The question was at which biaxial strain in the (10-10) plane the mean nearest-neighbour distance of Mg2Pt3O8 (R-3m) reaches 2.064 Å, within 0.001 Å. I answered it with MACE-MPA-0 calculations in MACE. For the setting itself, the options are limited to 0, +1, +2 and +3 %.

At 0 %, the first result was 2.055 Å. With the current value too low, and given that stretching a crystal usually moves its atoms apart, the sensible next step was +1 %. It produced 2.058 Å. A straight line through the last two runs reaches the target at about +3.0 %. The nearest setting available is +3 %, which gave 2.064 Å. That was close enough, so the search ended after three runs.